## Search among crystals with the Heusler structure for a wanted shear modulus

Target shear modulus 81.36 GPa, tolerance 5.00 GPa, among 9 crystals with the Heusler structure. Calculations one candidate at a time, r2SCAN in VASP 6.6.1.

Volume per atom of each candidate, from earlier calculations:

| candidate | volume per atom (Å³) |
|---|---|
| ZrGaCo2 | 13.7 |
| VAlFe2 | 11.3 |
| NbAlFe2 | 12.7 |
| AlGaRu2 | 13.4 |
| MnNi2Si | 11.4 |
| V2FeMo | 12.9 |
| MgNi2Sn | 14.3 |
| TaAlFe2 | 12.6 |
| LaCdHg2 | 25.2 |

For crystals with the Heusler structure, volume per atom and shear modulus have mostly moved in opposite directions in earlier results: a larger volume per atom, a lower shear modulus. Candidates are picked accordingly. First candidate: MgNi2Sn, with a shear modulus of 54.76 GPa. Being below the target, this result points to a crystal with a smaller volume per atom. TaAlFe2, whose volume per atom is 12.6 Å³, gives 161.21 GPa. Straight-line estimate: volume per atom 13.9 Å³. Next: ZrGaCo2, at 13.7 Å³. Result 80.97 GPa. This crystal is the one sought. Search complete.